We looked for the pressure at which HgTe (zinc blende) has a Debye temperature of 131.21 K, to within 2.00 K, using PBEsol in Quantum ESPRESSO 7.5. Only the settings 0, 2, 4 and 8 GPa were available for the runs.

The search began at 0 GPa. The result was 137.02 K. After the first run at the end of the range gave too high a value, the only settings left were on one side of it. We ran 2 GPa next. The result was 131.81 K. The target was met at 2 GPa with 131.81 K.